This search covers 11 crystals of space group Pmm2 that contain carbon, and the aim is a formation energy of 0.402 eV/atom within 0.020 eV/atom. Candidates are calculated one by one with LDA in CP2K. Each candidate's mean atomic mass, known beforehand, appears in the table below.

| candidate | mean atomic mass (u) |
|---|---|
| MgGaP2C2 | 30 |
| MgInB2C2 | 31 |
| MgZnP2C2 | 29 |
| GeSn3C4 | 60 |
| Si3GeSnC3 | 39 |
| Si3GeC4 | 26 |
| Si4GeC3 | 28 |
| GeSn2C | 81 |
| Si2GeC | 35 |
| Ge5C3 | 50 |
| MgInP2C2 | 38 |

Earlier results for crystals of space group Pmm2 that contain carbon show that those with a higher mean atomic mass mostly have a higher formation energy, and this guides the choice. Starting with Si4GeC3, the calculation gives 0.340 eV/atom. The value lies below the target, so the search turns to a higher mean atomic mass and takes Si2GeC, at 35 u. This gives 0.390 eV/atom. With this result, the crystal sought has been found.